**Screening crystals of space group Pmn2_1 that contain gallium for a given mean nearest-neighbour distance**

Using VASP with PBEsol, we calculate the mean nearest-neighbour distance of one candidate at a time until one of the 14 crystals of space group Pmn2_1 that contain gallium comes within 0.0200 Å of 2.5670 Å. The table below lists the mean atomic mass of each candidate, which is already known.

| candidate | mean atomic mass (u) |
|---|---|
| GaAlN2 | 31.18 |
| Mg2GaAgSe2S2 | 56.03 |
| GaInP2 | 61.62 |
| AlGaPN | 35.42 |
| AgGaS2 | 60.43 |
| GaNiIrBi | 132.40 |
| Ga2AsCl | 62.45 |
| ScGaN2 | 35.67 |
| Ga2InSbAsP | 80.32 |
| Ga2AsBr | 73.57 |
| GaInSbAs | 95.31 |
| AlGaS3 | 38.58 |
| GaIn2Sb2As | 102.97 |
| ScTaGa2 | 91.34 |

We can use what is known about crystals of space group Pmn2_1 that contain gallium. In earlier results, those with a higher mean atomic mass mostly had a larger mean nearest-neighbour distance, and we choose the next candidate accordingly. We start with GaInP2. Its mean nearest-neighbour distance is 2.3973 Å. Since we are below the target, we move to a higher mean atomic mass. The candidate is Ga2InSbAsP (80.32 u), and it gives 2.4718 Å. The linear estimate gives a mean atomic mass of about 104.22 u. The nearest candidate left is GaIn2Sb2As, whose mean atomic mass is 102.97 u, and its result is 2.6129 Å. Fitting a straight line through the last two points, we aim for a mean atomic mass of about 95.60 u. That leads us to GaInSbAs (95.31 u), which gives 2.5563 Å. This result agrees with 2.5670 Å within the tolerance, and the search ends with this crystal after four runs.